Candidate search for a given volume per atom among crystals of space group C2/m

Search among 10 crystals of space group C2/m for a volume per atom of 24.7 Å³, within 0.6 Å³. Method: PBEsol in VASP 6.6.1, one candidate per run. Candidates, with mean atomic mass as already known:

\begin{tabular}{lr}
\hline
candidate & mean atomic mass (u) \\
\hline
Ge5Sn2Se7 & 82 \\
Sn2Pb3S5 & 102 \\
NaLi5Br2Cl4 & 30 \\
ScB2N3 & 18 \\
SnPb5Te6 & 160 \\
Zr2Ta2ReW & 152 \\
In2Au3Bi & 172 \\
Zr2Hf5C7 & 83 \\
Ti2Ta4NbVB8 & 66 \\
Fe3Ni8Pt & 69 \\
\hline
\end{tabular}

Guide for the choice: in earlier results on crystals of space group C2/m, those with a higher mean atomic mass mostly had a larger volume per atom.

Ti2Ta4NbVB8 is calculated first: 11.5 Å³. Below target. SnPb5Te6, whose mean atomic mass is higher at 160 u, gives 33.1 Å³. A candidate with a lower mean atomic mass should bring the value down. The next one is Sn2Pb3S5, whose mean atomic mass is 102 u, and it gives 24.9 Å³. This crystal matches the target of 24.7 Å³. The search ends after three runs.